Among 10 crystals that contain oxygen, the aim is to find one with a maximum zone-centre phonon frequency without LO shift of 271.6 cm⁻¹, within 20.0 cm⁻¹. The maximum zone-centre phonon frequency without LO shift is calculated with PET-OMat-S in UPET, one candidate at a time.

The mean nearest-neighbour distance of every candidate is known from earlier calculations. The following table collects these values.

```
candidate           mean nearest-neighbour distance (Å)
CdCo4O5 (I-4m2)                                   2.023
LaAgSO (P3m1)                                     2.417
WMoO6 (P4/nmm)                                    1.839
HfV2IrO8 (C2/m)                                   1.961
SrFeRu2O6 (Fm-3m)                                 2.124
TaGaCu4O8 (I-4m2)                                 1.896
Li2O (Pn-3m)                                      1.809
Ca2TiRuO6 (P4/mmm)                                2.098
LiGeBO4 (I-4)                                     1.603
SnO2 (Pa-3)                                       2.113
```

In crystals that contain oxygen, the maximum zone-centre phonon frequency without LO shift and the mean nearest-neighbour distance have mostly varied in opposite directions in earlier results. The search relies on this tendency when choosing candidates. First, HfV2IrO8 is examined. Its maximum zone-centre phonon frequency without LO shift is 751.6 cm⁻¹. The result is above the target. Moving to a larger mean nearest-neighbour distance leads to LaAgSO, whose mean nearest-neighbour distance is 2.417 Å. The calculation gives 268.2 cm⁻¹. With this result the sought crystal is found. The search is complete.